The question considered here is the strain along [0001] under uniaxial stress at which SiC (P6_3mc) attains a band gap of 2.57 eV, with a tolerance of 0.01 eV. Calculations with r2SCAN, carried out in VASP, are used to answer it. Calculations are available only at -0.5, 0, +0.5 and +1 %.

Initially, a run is made at 0 %. It returns 2.61 eV. Since the result exceeds the target and the direction of the dependence is not yet known, a further run follows at −0.5 %. The result there is 2.64 eV. A straight line through the last two runs reaches the target at about +0.67 %. The nearest available setting lies at +0.5 %, where the result is 2.57 eV. With this result inside the tolerance, the search is complete after three runs.